Task: find the biaxial strain in the (001) plane at which the density of NbAl2Ni (I-4m2) reaches 5.80 g/cm³, within 0.01 g/cm³. We answer this with MACE-MPA-0 calculations in MACE 0.3.16. You can run the calculation at -1.5, 0, +1.5 and +3 %, but at no other setting.

First we calculate at +3 %. This gives 5.59 g/cm³.
So far the result is too low. We use a known fact here: stretching a crystal usually lowers its density. This points to 0 %, which gives 5.72 g/cm³.
From the last two runs, a straight line points to about -1.8 %. We use -1.5 %, the nearest available setting. The result is 5.81 g/cm³.
With 5.81 g/cm³ at -1.5 %, the target is met. In total we made three runs.